The aim was a mean nearest-neighbour distance of 1.9181 Å for Si4PbC5 (R3m), within 0.0010 Å, by varying the strain along [0001] under uniaxial stress. Calculations used PET-OMat-S in UPET 0.3.1. Only -1, -0.5, 0, +0.5 and +1 % are available as settings for the runs.

At 0 %, the result is 1.9135 Å.

It is known that stretching a crystal usually moves its atoms apart. The result so far was too low, so the next setting was +1 %. This gave 1.9239 Å.

A straight line through the last two runs reaches the target at about +0.44 %. The nearest available setting is +0.5 %, which gives 1.9187 Å.

This is within the tolerance, and the search ends.